At which thickness of a film with (10-10) faces does the electron affinity of HgS (wurtzite) come to 4.8 eV, within 0.1 eV? We answer this with calculations using r2SCAN in VASP. Runs are possible only at 3.6, 7.2, 10.8 and 14.4 Å, and the search therefore stays within this set.

We begin with a run at 14.4 Å. It gives 5.2 eV.

The first run uses the outermost setting and returns a value that is too high, so every remaining candidate lies on one side of it. The next run uses 7.2 Å and gives 4.8 eV.

The value falls within the tolerance. We stop the search.